Among 9 crystals of two elements, the one sought has a density of 5.18 g/cm³, allowing 0.30 g/cm³. Its density is obtained candidate by candidate with PBE+D4 in VASP 6.6.1.

Below, the candidates appear with their mean atomic mass, which is known in advance.

| candidate | mean atomic mass (u) |
|---|---|
| Fe2O3 (R-3c) | 32 |
| SnO (Pmn2_1) | 67 |
| ZrC (rock salt) | 52 |
| PbTe (rock salt) | 167 |
| TiC (rock salt) | 30 |
| FePt (P4/mmm) | 125 |
| HfC (rock salt) | 95 |
| SiC (wurtzite) | 20 |
| TaTe (CsCl type) | 154 |

Among crystals of two elements, a higher mean atomic mass has mostly gone with a higher density in earlier results, and the search uses this to choose. The first candidate is Fe2O3, with a density of 6.13 g/cm³. Since the result exceeds the target, SiC follows, its mean atomic mass being lower at 20 u. The result is 3.23 g/cm³. From a linear estimate the target lies near a mean atomic mass of 28 u. Among the candidates left, TiC at 30 u is closest. It returns 4.98 g/cm³. With 4.98 g/cm³, TiC meets the target of 5.18 g/cm³. The search took three runs.